I searched for the biaxial strain in the (001) plane at which the effective hole mass of ScInSiGeO7 (P1) comes to 2.20 mₑ, with a tolerance of 0.01 mₑ, running PBE in VASP 6.6.1. For this I'm restricted to runs at -1, -0.5, 0 and +0.5 %.

I started at 0 % and got 2.14 mₑ.

That falls short of the target. With only one run the direction is unknown, so I checked -1 %, which gives 2.03 mₑ.

A straight line through the last two runs reaches the target at about +0.55 %. The nearest setting I can use is +0.5 %, which gives 2.21 mₑ.

That falls inside the tolerance, and the search took three runs in total.